### Computational screening of crystals that contain lithium by elastic constant C13

We seek, among 11 crystals that contain lithium, a crystal whose elastic constant C13 equals 26.05 GPa to within 1.00 GPa. Each candidate is computed in turn with PBE in Quantum ESPRESSO.

From earlier calculations, the volume per atom of every candidate is already known and is given in the following table.

| candidate | volume per atom (Å³) |
|---|---|
| NaLiLa2Se4 (P4/mmm) | 27.532 |
| Rb2LiFeF6 (P-3m1) | 16.407 |
| LiAgF2 (P3m1) | 13.503 |
| Li3As (P6/mmm) | 21.724 |
| LiInTe2 (P-4m2) | 33.744 |
| Li2SnN2 (P-3m1) | 10.294 |
| LiI (wurtzite) | 33.429 |
| LiYF4 (R-3m) | 13.220 |
| LiF (wurtzite) | 10.314 |
| Li4PbSe2I2 (P4/mmm) | 28.304 |
| LiHF2 (R-3m) | 8.867 |

Guided by earlier results for crystals that contain lithium, in which a larger volume per atom mostly accompanies a lower elastic constant C13, the search picks candidates accordingly.

1. The first candidate, Rb2LiFeF6, gives an elastic constant C13 of 6.06 GPa.
2. Next is LiHF2, whose volume per atom of 8.867 Å³ is smaller. Its result is 26.13 GPa.

With this, the crystal sought is found after two runs.